**Target shear modulus in crystals that contain strontium: candidate search**

The question is which of 11 crystals that contain strontium reaches a shear modulus of 26.56 GPa within 3.00 GPa. Calculations with MACE-MPA-0 in MACE 0.3.16 address one candidate at a time.

Formation energy from earlier calculations, by candidate:

```
candidate	structure	formation energy (eV/atom)
Sr3ZnO	Pm-3m	-1.144
SrLi8MgB4O12	P2/m	-2.517
BaSrTiNbO6	P4/nmm	-3.091
BaSrTiNbO6	F-43m	-3.095
BaSrTiRuO6	F-43m	-2.590
SrZrO3	P4/mbm	-3.387
BaSrTiNbO6	Pmmm	-3.091
Sr4CuAgO8	C2/m	-1.834
BaSrBi5Sb	P4/mmm	-0.465
SrHfO3	cubic perovskite	-3.523
BaSrCu2O4	Amm2	-1.796
```

Among crystals that contain strontium, a higher formation energy mostly goes with a lower shear modulus, according to earlier results. The search uses this.

The first candidate is Sr4CuAgO8, with a shear modulus of 47.97 GPa. Too high. Next is Sr3ZnO, with the higher formation energy of −1.144 eV/atom, giving 22.96 GPa. Below target. BaSrCu2O4, whose formation energy is lower at −1.796 eV/atom, gives 35.05 GPa. The search ended without a match. The results so far and the search rule place the wanted formation energy between −1.796 eV/atom and −1.144 eV/atom. No untried candidate falls in that range. The closest result was for Sr3ZnO, at 22.96 GPa.